**Finding the pressure that gives K (bcc) a target mean nearest-neighbour distance**

Using PET-MAD-S 1.6 in UPET, the pressure was adjusted from run to run to bring the mean nearest-neighbour distance of K (bcc) to 4.08 Å, within 0.02 Å. The available settings are limited to 0, 1, 2 and 3 GPa.

At 0 GPa, the starting point, the result is 4.61 Å. The value so far is too high. Since pressure usually brings the atoms closer together, the next run used 1 GPa, which gave 4.29 Å. On a straight-line estimate the target falls at about 1.7 GPa, so the next run is at the nearest setting, 2 GPa. It gives 4.12 Å. Still short of the target, though heading the right way. Continuing to 3 GPa gives 4.01 Å. The search ends without a match. The target of 4.08 Å lies between the results for 2 GPa and 3 GPa, which are neighbours among the available settings, yet both are outside the tolerance. 2 GPa comes closest with 4.12 Å. Interpolating linearly gives roughly 2.4 GPa.